## Screening of crystals of space group P3m1 for a wanted maximum zone-centre phonon frequency without LO shift

To identify which of 11 crystals of space group P3m1 reaches a maximum zone-centre phonon frequency without LO shift of 589.71 cm⁻¹, within 30.00 cm⁻¹, the candidates are calculated in turn with PBEsol in the unnamed code. The candidates are listed below together with their bulk modulus, taken from earlier calculations.

| candidate | bulk modulus (GPa) |
|---|---|
| NbMo3CN3 | 367.1 |
| ZrMo3CN3 | 334.9 |
| MoSi3C4 | 224.8 |
| TiMo3CN3 | 353.4 |
| Si4SnC5 | 198.1 |
| SiGe2Pb3 | 43.3 |
| GaIn5Sb6 | 43.1 |
| Si2Ge3C | 92.2 |
| B4PN3 | 252.7 |
| TaNb3CN3 | 237.8 |
| NbSi3C4 | 211.6 |

Earlier results for crystals of space group P3m1 indicate that a higher bulk modulus mostly comes with a higher maximum zone-centre phonon frequency without LO shift, and the candidates are chosen with this in mind.

Si4SnC5 is calculated first and yields 920.17 cm⁻¹.

The value lies above the target. The next candidate, SiGe2Pb3, has a lower bulk modulus (43.3 GPa) and yields 284.79 cm⁻¹.

The last two results, joined by a straight line, suggest a bulk modulus of about 117.6 GPa. Among those left, Si2Ge3C (92.2 GPa) is closest, and it gives 639.18 cm⁻¹.

From the results so far and the rule that guided the search, the wanted crystal is expected to have a bulk modulus between 43.3 GPa and 92.2 GPa. No untried candidate falls in this range, so the search is ended here. The closest result was obtained for Si2Ge3C, with 639.18 cm⁻¹.